The task is to find the biaxial strain in the (001) plane at which MnCoNiPt (Pmmm) has a maximum atomic spin moment of 3.28 μB, within 0.01 μB. The calculations are carried out with PBE in FLEUR. The runs are restricted to 0, +1.5, +3 and +4.5 %, and no other settings can be used.

We start at 0 %, which gives 3.19 μB. At the extreme setting the value is too low. With no setting further out to try, the search has to continue on the opposite side, and +3 % is the next candidate. Its result is 3.36 μB. From a straight line through the two most recent points, the target lies near +1.6 %. At +1.5 %, the nearest available setting, the result is 3.28 μB. As this falls within the tolerance, we stop the search, having made three runs in total.

All of the runs mentioned in this section are set out in the table below, in order of when they were carried out.

```
strain (%)  max. spin moment of an atom (μB)
0                                       3.19
3                                       3.36
1.5                                     3.28
```